Which of the crystals that contain calcium has the maximum zone-centre phonon frequency without LO shift we want

I used PBE in the unnamed plane-wave code to find which of 14 crystals that contain calcium reaches a maximum zone-centre phonon frequency without LO shift of 207 cm⁻¹. The tolerance was 20 cm⁻¹, and each run covered one candidate.

Earlier calculations give the volume per atom of each candidate. Here they are:

| candidate | volume per atom (Å³) |
|---|---|
| CaTiTeO2 (P3m1) | 16.759 |
| Ca3Mg2 (P4/mbm) | 34.831 |
| CaZnPI (R3m) | 29.110 |
| Ca2CuI2Cl4 (I4/mmm) | 32.758 |
| CaTi2PbSeO5 (Amm2) | 15.948 |
| Ba2CaCl6 (I4/mmm) | 30.782 |
| Ca2TiSnO6 (P4/mmm) | 12.576 |
| CaTiSO2 (P3m1) | 14.230 |
| Ca2TaInO6 (P4/mmm) | 13.683 |
| SrCaHf2O6 (P4/mmm) | 14.113 |
| SrCa2Zr3O9 (P4/mmm) | 14.275 |
| CaSO4 (F-43m) | 25.881 |
| CaLaFe2O6 (Fm-3m) | 11.147 |
| CaEu (WC type) | 42.259 |

Earlier results tell us something about crystals that contain calcium. When the volume per atom is larger, the maximum zone-centre phonon frequency without LO shift is mostly lower. I relied on that.

I started with Ba2CaCl6, which gives 317 cm⁻¹. The result is above the target. I moved to a crystal with a larger volume per atom, Ca3Mg2 with 34.831 Å³. It comes out at 213 cm⁻¹. That matches the target of 207 cm⁻¹. The search ends with this crystal, after two runs.